### Finding the biaxial strain in the (110) plane that gives Al2GaAs3 (I-4m2) a desired volume per atom

At which biaxial strain in the (110) plane does the volume per atom of Al2GaAs3 (I-4m2) come to 24.150 Å³, within a tolerance of 0.030 Å³? To answer this, a series of SevenNet-l3i5 calculations was run in SevenNet 0.13.0. Calculations are available only at 0, +1, +2 and +3 %, so the answer can be given only in terms of these settings.

The first run, at 0 %, gives 23.740 Å³.
The present value is too low. Given that stretching a crystal usually gives it more volume, the appropriate step is towards +1 %, and the run at that setting returned 23.952 Å³.
Drawing a straight line through the two most recent runs places the target at roughly +1.9 %, so the next run is made at the nearest available setting, +2 %, and gives 24.151 Å³.
This lies within the tolerance of the target, and the search therefore ends here.